# Finding the biaxial strain in the (001) plane that gives In2AsN (P-4m2) the wanted Fermi velocity

The question is at which biaxial strain in the (001) plane the Fermi velocity of In2AsN (P-4m2) reaches 3.16 ×10⁵ m/s, within 0.02 ×10⁵ m/s. I answer it with PBEsol calculations in ABINIT 10.8.3. I can run the calculation at -3, -2, -1 and 0 % and at no other setting.

The first run, at 0 %, gives 2.92 ×10⁵ m/s. I began at one end of the available settings. The value was too low, so the only settings left to try were on one side, and I continued with −2 %. It gave 3.16 ×10⁵ m/s. The result is within tolerance of the target, so no further runs are needed. Total: two runs.